This entry searches 15 crystals that contain thorium for a longitudinal speed of sound of 4.1 km/s within 0.1 km/s, calculating one candidate at a time by MACE-MPA-0 in MACE.

The mean nearest-neighbour distance of each candidate is known from earlier calculations and is listed below.

```json
[
  {"candidate": "ThBaTe4", "structure": "C2/m", "mean nearest-neighbour distance (Å)": 3.1914},
  {"candidate": "ThHfPd6", "structure": "P6_3/mmc", "mean nearest-neighbour distance (Å)": 2.8405},
  {"candidate": "ThAl2Pt", "structure": "Cmcm", "mean nearest-neighbour distance (Å)": 2.8054},
  {"candidate": "ThN", "structure": "rock salt", "mean nearest-neighbour distance (Å)": 2.5931},
  {"candidate": "ThAl2", "structure": "P6/mmm", "mean nearest-neighbour distance (Å)": 2.7936},
  {"candidate": "ThAl3", "structure": "P6_3/mmc", "mean nearest-neighbour distance (Å)": 2.8514},
  {"candidate": "ThB2C", "structure": "R-3m", "mean nearest-neighbour distance (Å)": 1.7881},
  {"candidate": "ThIr2", "structure": "cubic Laves", "mean nearest-neighbour distance (Å)": 2.8825},
  {"candidate": "ThGeO4", "structure": "I4_1/amd", "mean nearest-neighbour distance (Å)": 1.8760},
  {"candidate": "ThPd3", "structure": "P6_3/mmc", "mean nearest-neighbour distance (Å)": 2.8975},
  {"candidate": "ThAl8Fe4", "structure": "I4/mmm", "mean nearest-neighbour distance (Å)": 2.6168},
  {"candidate": "Th2Zn17", "structure": "R-3m", "mean nearest-neighbour distance (Å)": 2.6551},
  {"candidate": "Th2ZrO6", "structure": "P-3m1", "mean nearest-neighbour distance (Å)": 2.3110},
  {"candidate": "ThFe2SiC", "structure": "Cmcm", "mean nearest-neighbour distance (Å)": 2.0907},
  {"candidate": "ThAu", "structure": "Cmcm", "mean nearest-neighbour distance (Å)": 3.0669}
]
```

For crystals that contain thorium, earlier results show that a lower longitudinal speed of sound mostly comes with a larger mean nearest-neighbour distance. This guides my choice among the candidates. The first candidate is ThGeO4, and its longitudinal speed of sound comes out as 5.6 km/s. That is too high, so I turn to a crystal with a larger mean nearest-neighbour distance: ThN, whose mean nearest-neighbour distance is 2.5931 Å. It gives 4.9 km/s. Since the result lies above the target, I choose a candidate with a larger mean nearest-neighbour distance. It is ThPd3 (2.8975 Å), and the result is 4.2 km/s. With this result the crystal matches the target, and I stop.